Here we look for a biaxial strain in the (001) plane that brings the volume per atom of NiCu7 (Fm-3m) to 11.728 Å³. The tolerance is 0.010 Å³. The runs use EAM in LAMMPS 22 Jul 2025. Only a fixed set of settings can be run: -1, 0, +1 and +2 %.

Our first setting is 0 %. It gives 11.767 Å³.

The last value was too high. Since stretching a crystal usually gives it more volume, the right move is toward -1 %. The result there is 11.694 Å³. Here the search ends without a match. Between the neighbouring settings -1 % and 0 %, the results bracket 11.728 Å³. Neither is close enough. The closer one is -1 %, at 11.694 Å³. A straight-line estimate puts the target at roughly -0.5 %.